## Setting the mean nearest-neighbour distance of HfTi3CN3 (R3m) by biaxial strain in the (0001) plane

The aim is to find the biaxial strain in the (0001) plane at which HfTi3CN3 (R3m) has a mean nearest-neighbour distance of 2.083 Å to within 0.002 Å, using GFN1-xTB in tblite 0.8.0. Calculations can only be run at the following settings: -1, 0, +1 and +2 %.

The run at 0 % comes out at 2.088 Å.

The value so far is too high. Since stretching a crystal usually moves its atoms apart, the next run uses -1 %, which gives 2.080 Å.

2.083 Å falls between the results for -1 % and 0 %, two adjacent settings, but neither result is within the tolerance, so no setting qualifies. The best is -1 %, with 2.080 Å. A straight line between them meets the target at roughly -0.6 %.